I want to know at which biaxial strain in the (010) plane the static permittivity of ScAl2GaN4 (Pm) comes to 10.96, within 0.07. To find out, I run PBEsol calculations in VASP. The settings at which I am able to carry out runs are 0, +1.5, +3 and +4.5 %.

My first run is at 0 %. The result is 10.53. The first run sat at one end of the available settings and fell short. That leaves me settings on one side only. The next is +3 %, and it gives 11.10.

The runs at 0 % and +3 % bracket the target. A run at +1.5 %, in between, gives 10.77. Between the neighbouring settings +1.5 % and +3 % the result passes 10.96, but neither of them comes within the tolerance. Of the two, +3 % is closer, giving 11.10. If I draw a straight line between them, it meets the target at roughly +2.4 %.